## Screening crystals of space group R3m that contain sulfur for a set value of density

Which of 13 crystals of space group R3m that contain sulfur has a density of 3.430 g/cm³, within 0.090 g/cm³? We calculate the density for one candidate at a time, with SevenNet-0 in SevenNet.

The mean atomic mass of each candidate is already known:

| candidate | mean atomic mass (u) |
|---|---|
| LiAlS2 | 25 |
| Mg2TeS | 52 |
| NaGdSeS | 73 |
| Mg4CdS5 | 37 |
| MgPbS2 | 74 |
| MgMnS2 | 36 |
| Al4InCuS8 | 39 |
| Al3GaCd4As4S4 | 64 |
| CdHgSeS | 106 |
| MgCdS2 | 50 |
| CsKZnS2O6 | 36 |
| Zn4HgS5 | 62 |
| MgZn4S5 | 45 |

Earlier results for crystals of space group R3m that contain sulfur show that those with a higher mean atomic mass mostly have a higher density. This guides the choice. The first candidate is MgZn4S5, with a density of 3.565 g/cm³. Since the value is too high, we pick Mg4CdS5, whose mean atomic mass is lower at 37 u. The result is 2.589 g/cm³. A straight line through the last two results puts the target at a mean atomic mass of about 44 u. Of the remaining candidates, Al4InCuS8 comes nearest (39 u) and gives 3.419 g/cm³. With the target, 3.430 g/cm³, met, this is the crystal sought. The search ends after three runs.